# Adjusting the share of Zn replaced by Hg to set the formation energy of MgZn3Cd2O6 (Cm)

The question here is at which share of Zn replaced by Hg the formation energy of MgZn3Cd2O6 (Cm) reaches -1.49 eV/atom, within 0.03 eV/atom. We answer it with PBEsol calculations in VASP 6.6.1. The choice is limited to 0, 33.3, 66.7 and 100 %. Runs at other settings are not possible.

Our starting point is 66.7 %, which gives -1.09 eV/atom. Since the result is too high and the direction is not yet known, a second run follows at 33.3 %, giving -1.30 eV/atom.

From the last two runs, a linear estimate gives about 3 %. At 0 %, the nearest available setting, the result is -1.50 eV/atom. This is within the tolerance, so the search ends here.